## Finding a crystal with a given volume per atom among crystals that contain magnesium

The target is a volume per atom of 23.00 Å³ with a tolerance of 0.50 Å³, among 9 crystals that contain magnesium. Calculations use PBE in the unnamed plane-wave code, one candidate at a time.

The mean atomic mass of each candidate is already known:

```
candidate           mean atomic mass (u)
Mg5Zn2Al (Amm2)                     34.9
Mg2SnSe3 (P-3m1)                    67.4
MgSnBi2O6 (Cm)                      65.7
Mg2Zn2TeSe3 (P3m1)                  68.0
Mg2ZnCdS4 (Cm)                      44.3
Mg6ZnSe7 (R-3m)                     54.6
Mg4CuO5 (I4/m)                      24.1
MgCdTe2 (I-42d)                     98.0
Li2MgAg (Pmmm)                      36.5
```

Earlier results for crystals that contain magnesium show that those with a higher mean atomic mass mostly have a larger volume per atom. This guides the choice. We begin with Mg6ZnSe7. Its volume per atom comes out as 20.68 Å³. The value is too low. Moving to a higher mean atomic mass, we take MgSnBi2O6, whose mean atomic mass is 65.7 u, and obtain 14.46 Å³. The rule of thumb fails for MgSnBi2O6, whose result is further from the target. Since the mean atomic mass does not tell the whole story, the search continues. Since the value falls short of the target, we pick MgCdTe2, with a higher mean atomic mass of 98.0 u. Its result is 35.33 Å³. The result lies above the target. A crystal with a lower mean atomic mass comes next, Mg2SnSe3 (67.4 u), and gives 23.37 Å³. This is the crystal the search was looking for. It took four runs.